We wish to determine the biaxial strain in the (0001) plane for which Rh3Pb2S2 (R-3m) has a density of 9.76 g/cm³, allowing a tolerance of 0.02 g/cm³. Each trial is a calculation with MACE-MPA-0, carried out in MACE. Runs may be carried out at -2, -1, 0, +1 and +2 %, and at no other settings.

The calculation at 0 %, our starting point, gives 9.62 g/cm³. As the value found so far is too low and stretching a crystal usually lowers its density, the search continues with -1 %. The result at this setting is 9.75 g/cm³. This agrees with the target within the tolerance, and the search concludes.